The search looked for a Debye temperature of 189.5 K, within 30.0 K, among 10 crystals of three elements. Each candidate was calculated in turn in SIESTA 5.4.2 at the revPBE level. The following table lists the volume per atom of every candidate, as obtained in earlier calculations.

| candidate | structure | volume per atom (Å³) |
|---|---|---|
| BaTaO3 | cubic perovskite | 14.21 |
| AlMoN2 | P-3m1 | 9.46 |
| CaPbO2 | Pmma | 17.00 |
| CaAg2O2 | C2/c | 19.20 |
| Al2NiCu | P4/mmm | 12.79 |
| CaSiO3 | cubic perovskite | 9.63 |
| Al3Sb2As | Imm2 | 28.41 |
| Co2NiS4 | C2/m | 14.67 |
| RuMoN2 | P-3m1 | 10.14 |
| Pb2SeS | P3m1 | 30.38 |

Earlier results for crystals of three elements showed that those with a larger volume per atom mostly had a lower Debye temperature, and this guided the choice of candidates.

1. The search began with CaPbO2, which gave 272.3 K.
2. Since the value exceeded the target, the next candidate was CaAg2O2, with a larger volume per atom of 19.20 Å³. Its result was 193.3 K.

The crystal therefore met the requirement, and the search stopped here.